We looked for a crystal with a band gap of 2.83 eV, give or take 0.20 eV, among 12 crystals of space group Pn-3m. Candidates were calculated one by one with HSE06 in VASP 6.6.1. The crystal structures were relaxed with PBEsol before these calculations. The mean atomic mass is already known for every candidate and is listed below.

| candidate | mean atomic mass (u) |
|---|---|
| Zn3Sb2 | 87.9 |
| KNa3O2 | 23.3 |
| Mg3As2 | 44.6 |
| Ag2O | 77.2 |
| Zn3As2 | 69.2 |
| Li2O | 10.0 |
| Hg3P2 | 132.7 |
| Zn3P2 | 51.6 |
| Mg3P2 | 27.0 |
| SiC2N4 | 15.4 |
| Au2S | 142.0 |
| Hg2O | 139.1 |

For crystals of space group Pn-3m, earlier results point to a rule: a higher mean atomic mass usually means a smaller band gap. That guides the choice of candidates. Starting with Zn3P2, we get 0.00 eV. The result is below the target, so the next candidate should have a lower mean atomic mass. Li2O, with 10.0 u, comes out at 4.23 eV. A straight line through the last two results puts the target at a mean atomic mass of about 23.8 u. Of the crystals left, KNa3O2 comes nearest (23.3 u) and gives 2.97 eV. That fits, so the search stops with this crystal.